Finding the right share of Te replaced by Se for the volume per atom of MgCdTeS (P3m1)

You wanted to know what share of Te replaced by Se brings the volume per atom of MgCdTeS (P3m1) to 26.53 Å³, give or take 0.20 Å³. I ran PBE calculations in VASP to find out. Bear in mind that the only settings available for runs are 0, 33.3, 66.7 and 100 %.

Starting at 0 %, I obtained 29.81 Å³. The first run used a setting at one end of the range, and its result was too high. That leaves only the settings on one side, so I tried 66.7 % next, which gave 27.50 Å³. Fitting a straight line to the last two runs points to about 95 %. The run at 100 %, as close to that as the settings allow, gave 26.43 Å³. That falls within the tolerance, so no further runs were needed.